The question addressed here is at which pressure the lattice parameter b of Mg2SiO4 (Pnma) comes to 5.971 Å, allowing a deviation of 0.008 Å. Calculations with PBE, run in VASP, are used to answer it. Because runs are possible only at 0, 2.5, 5 and 7.5 GPa, any setting outside this list lies beyond what the data set can address.

The search begins at 0 GPa, where the result is 6.037 Å. The value so far was too high, and since pressure usually shortens the lattice parameters, the search moved to 5 GPa, which gave 5.957 Å.

The results at 0 GPa and 5 GPa bracket the target. The next calculation is therefore done at 2.5 GPa, in between, and yields 5.995 Å. No available setting gives a result within the tolerance of the target. The two neighbouring settings 2.5 GPa and 5 GPa bracket 5.971 Å, and the closer of them, 5 GPa, gives 5.957 Å. A straight line between their results would reach the target at about 4.1 GPa.